This entry seeks the biaxial strain in its plane at which Hf3TaSe2S6 (single layer) has a mean nearest-neighbour distance of 2.5457 Å. A deviation of 0.0020 Å is accepted. The runs use PBE in CP2K. The permitted settings are 0, +1.5, +3 and +6 %. Runs at other settings are not possible.

A first calculation at +3 % yields 2.5551 Å. The value so far is too high. It is known that stretching a crystal usually moves its atoms apart. The next setting is chosen on the side this points to. That setting is 0 %. It gives 2.5343 Å. By a linear estimate, the target lies near +1.6 %. The next run uses +1.5 %, which is nearest. It gives 2.5446 Å. This lies within the tolerance, and the search ends.